The task is to find the biaxial strain in the (0001) plane at which the band gap of SiO2 (P3_121) reaches 5.789 eV, within 0.010 eV. Calculations with PBE in PySCF 2.15.1 answer it. Before these calculations, the structures had been relaxed with PBEsol. Only -3, -2, -1 and 0 % can be used. Other settings are not available for runs.

The search starts at 0 %. The result is 5.760 eV. No setting lies past the one used first. That first value was too low. The search can therefore move in one direction only. It moves to −1 %, which gives 5.811 eV. Settings −1 % and 0 % are adjacent. One result lies above 5.789 eV and the other below. Neither falls within the tolerance. The search stops here. The nearest result is 5.811 eV, from −1 %. A straight-line estimate for the target is about −0.6 %.